# Crystals of space group I4mm and the search for a wanted volume per atom

The task is to find, among 10 crystals of space group I4mm, a crystal with a volume per atom of 14.328 Å³ within 0.400 Å³. We use LAK in VASP and treat the candidates one by one.

For every candidate the mean atomic mass is already known. The table gives it.

```
candidate  mean atomic mass (u)
CaFe2AsP                     52
ZrHfPb2O6                    78
W3MoO12                      52
MnAlMo                       59
HfTi3NbN5                    49
SrPtSi3                      73
SrPtSn3                     128
SrPtGe3                     100
Ti7C3N4                      31
ZrTiPb2O6                    65
```

Within crystals of space group I4mm, a crystal with a higher mean atomic mass mostly also has a larger volume per atom, according to earlier results. The choice of the next candidate rests on this.

A first calculation, for MnAlMo, returns 13.801 Å³. The value lies below the target. We therefore choose ZrTiPb2O6, with a higher mean atomic mass of 65 u, and obtain 14.079 Å³. Here the result agrees with the target of 14.328 Å³, which identifies this crystal as the one sought.